Among 14 films with (10-10) faces, I searched for one whose surface energy is 3.00 J/m² to within 0.10 J/m². Each candidate was calculated separately with PBE in GPAW 26.7.0. For each candidate, the mean nearest-neighbour distance from earlier calculations is as follows.

```
candidate       crystal structure    film  mean nearest-neighbour distance (Å)
AlAs(10-10)              wurtzite   3.5 Å                                 2.42
Al3Cu2(10-10)               P-3m1  10.8 Å                                 2.48
CuSn(10-10)             NiAs type   7.3 Å                                 2.58
AlP(10-10)               wurtzite  16.8 Å                                 2.36
ZnS(10-10)                 P6_3mc  13.3 Å                                 2.30
ScAl3O6(10-10)              P-3m1   5.4 Å                                 1.85
NbC(10-10)               P6_3/mmc   9.6 Å                                 2.11
TaNb2C3(10-10)              P-3m1  11.0 Å                                 2.13
ZrN(10-10)              NiAs type  11.1 Å                                 2.25
Nb2C(10-10)             CdI2 type  10.9 Å                                 2.16
SiC(10-10)              NiAs type   9.9 Å                                 2.00
MnBi(10-10)             NiAs type  14.9 Å                                 2.82
TaVC2(10-10)                 R-3m   4.4 Å                                 1.99
Pt2Ge(10-10)                P-62m  11.9 Å                                 2.50
```

For films with (10-10) faces, earlier results show that a larger mean nearest-neighbour distance mostly goes with a lower surface energy, and I choose the next candidate on that basis. Starting candidate: TaVC2(10-10), result 3.51 J/m². Since the value exceeds the target, I took TaNb2C3(10-10), whose mean nearest-neighbour distance is larger at 2.13 Å. The result was 3.15 J/m². A straight line through the last two results puts the target at a mean nearest-neighbour distance of about 2.19 Å. Of the remaining candidates, Nb2C(10-10) comes nearest (2.16 Å), and it gave 3.05 J/m². That matches the target of 3.00 J/m² within the tolerance, so this is the crystal I was after.